For Al2CoIr (P4/mmm), the share of Al replaced by Ga is changed until the lattice parameter c is 5.8320 Å, within 0.0006 Å. All runs are done with PET-OMat-S in UPET. Only the values 0, 6.25, 12.5 and 25 % can be sampled in the calculations.

A first run at 12.5 % yields 5.8350 Å. This is too high. One run does not show which way to go, so a second run is made at 6.25 %. It gives 5.8322 Å. At 6.25 %, the value is 5.8322 Å. This meets the target of 5.8320 Å. The search took two runs.